## Finding the biaxial strain in the (001) plane that gives BaCo2CN (Fmmm) a chosen strain normal to the plane

The strain normal to the plane of BaCo2CN (Fmmm) depends on the biaxial strain in the (001) plane. We look for the biaxial strain in the (001) plane that gives -1.9 %, within 0.2 %. For this we run PBE calculations in CP2K. Only a fixed set of settings is available. These are -3, -1.5, +1.5 and +3 %.

A first run at -3 % gives 2.0 %. The last result was too high. The next step follows from the fact that a crystal that is stretched in a plane usually gets thinner across it. We therefore try -1.5 %. The run gives 1.0 %.

The last two runs give a linear estimate of about +2.8 %. The nearest available setting is +3 %. There we get -1.9 %. The tolerance is met. The search took three runs in total.